### Target volume per atom of In2CdSe4 (P-42m): scan over strain along [100] under uniaxial stress

The question was at which strain along [100] under uniaxial stress the volume per atom of In2CdSe4 (P-42m) would come to 28.217 Å³, with a tolerance of 0.009 Å³. Calculations with PBEsol in VASP were used to answer it. The available settings were -3.6, -2.4, -1.2 and 0 %, and no runs were made at other values.

At −3.6 %, the first calculation gave 28.103 Å³. The value at that point was too low. Since stretching a crystal usually gives it more volume, the next run used −2.4 %, which gave 28.154 Å³. The last two runs, joined by a straight line, pointed to about −0.9 %. The next run was therefore made at −1.2 %, the nearest available setting, and gave 28.214 Å³. This was within the tolerance, and the search ended there.